Which of 12 crystals of space group R-3 has a band gap of 0.56 eV, within 0.10 eV? Candidates are calculated one after another with PBEsol, run in Quantum ESPRESSO. The geometries used here come from an earlier relaxation with PBE.

For guidance, the already known mean atomic mass of every candidate is tabulated below.

| candidate | mean atomic mass (u) |
|---|---|
| Ba2TaSbS6 | 77 |
| Al6WO12 | 28 |
| MgSiO3 | 20 |
| Li2IrReO6 | 49 |
| La2ZnNiS6 | 59 |
| GaInS3 | 56 |
| SiSn3O8 | 43 |
| TaAg2SbO6 | 61 |
| MgSnB2O6 | 26 |
| LiBiO3 | 53 |
| Ba2TaBiS6 | 86 |
| MgOsO3 | 53 |

Among crystals of space group R-3, a higher mean atomic mass has mostly gone with a smaller band gap in earlier results. The choice is guided by this.

The search starts with MgSiO3, for which a band gap of 5.65 eV is obtained. To bring the result down, Ba2TaSbS6 is calculated next, with a higher mean atomic mass of 77 u. It gives 0.60 eV. This crystal matches the target, so the search is stopped. Total: two runs.